The aim is to identify which of 11 crystals that contain barium has an elastic constant C11 of 78 GPa within 7 GPa. Candidates are calculated one after another with PBE in the unnamed code. The formation energy of each candidate, known from earlier calculations, is listed below.

| candidate | structure | formation energy (eV/atom) |
|---|---|---|
| KBa4Sb3O | I4/mcm | −1.349 |
| Ba2MoGeO6 | P4/mmm | −2.223 |
| BaLaCu2O6 | P4/mmm | −1.654 |
| Ba2NbBiO6 | P4/mmm | −2.325 |
| BaSi2 | P4_332 | −0.374 |
| Ba2GaSbO6 | P4/mmm | −2.104 |
| Ba6GaN5 | P6_3/mcm | −0.435 |
| BaSrGe2O6 | P4/mmm | −2.108 |
| Ba3Sn2O7 | I4/mmm | −2.269 |
| Ba2ZrSnO6 | P4/mmm | −2.736 |
| Ba2ScTaO6 | P4/mmm | −3.135 |

The choice of candidates is guided by earlier results for crystals that contain barium, in which a higher formation energy mostly goes with a lower elastic constant C11.

1. The first candidate is BaSrGe2O6, for which an elastic constant C11 of 250 GPa is obtained.
2. This result is above the target, so a crystal with a higher formation energy is taken next: BaSi2, whose formation energy is −0.374 eV/atom. It gives 84 GPa.

With this result inside the tolerance, the crystal is identified as the one sought, after two runs.